Task: find the biaxial strain in the (001) plane at which the minimum direct gap of WMoO6 (Pmm2) reaches 2.23 eV, within 0.02 eV. Calculations with HSE06@PBE in GPAW answer this. The crystal structures were relaxed beforehand with PBE. At -2.4, -1.2, 0, +1.2 and +2.4 % a run is possible, and at no other setting.

At −1.2 %, the first result is 2.40 eV.
Above target. A second run at +1.2 % is needed to see the direction, and it gives 2.23 eV.
Close enough to 2.23 eV. The search stops after two runs.